### Finding the pressure at which GaCuSe2 (I-42d) reaches a target maximum zone-centre phonon frequency without LO shift

For GaCuSe2 (I-42d), the aim is to find the pressure at which the maximum zone-centre phonon frequency without LO shift comes to 253 cm⁻¹, within 2 cm⁻¹, using PBEsol calculations in VASP 6.6.1. Within this work, runs are possible at 0, 2, 4 and 6 GPa and at no other settings.

Starting at 6 GPa, the calculation gives 273 cm⁻¹. A value that is too high at an end of the range leaves just one direction to go. So the search moves to 2 GPa. This run gives 254 cm⁻¹. With this value inside the tolerance, the search is complete after two runs.